### The minimum direct gap of crystals that contain oxygen: picking a crystal that meets a target

Here is a search problem. Which of these 15 crystals that contain oxygen has a minimum direct gap of 0.852 eV to within 0.100 eV? We answer it with the unnamed plane-wave code at the PBEsol level, one candidate after another. Earlier calculations give the formation energy for each candidate, as listed here.

| candidate | structure | formation energy (eV/atom) |
|---|---|---|
| HfTi3O8 | Immm | −3.19 |
| ZrO2 | P2_1/c | −3.52 |
| Mg2Zn2CdO5 | Imm2 | −1.83 |
| MgZn3O4 | P4/mmm | −1.71 |
| Si2CO6 | C222 | −2.15 |
| CaZnCd2O4 | P3m1 | −1.55 |
| Ba3Ga2O6 | I4/mmm | −2.40 |
| Ca2LaTaO6 | C2/m | −3.14 |
| ZrHfSi2O8 | C222 | −2.96 |
| LuTaO4 | Pmn2_1 | −3.13 |
| MgZn4O5 | C2/m | −1.64 |
| Ca2TaBiO6 | Pmm2 | −2.43 |
| CaZn5O6 | P3m1 | −1.66 |
| TaAlO4 | Pc | −2.97 |
| TiGe2O6 | C222 | −2.08 |

To choose the next candidate, we use a trend from earlier results for crystals that contain oxygen: where the formation energy is higher, the minimum direct gap is mostly smaller.

The first candidate is Ca2TaBiO6. Its minimum direct gap comes out as 2.013 eV. Since the result exceeds the target, the next candidate has a higher formation energy. This is Mg2Zn2CdO5 (−1.83 eV/atom), which gives 0.855 eV. This crystal meets the target, and we have found it after two runs.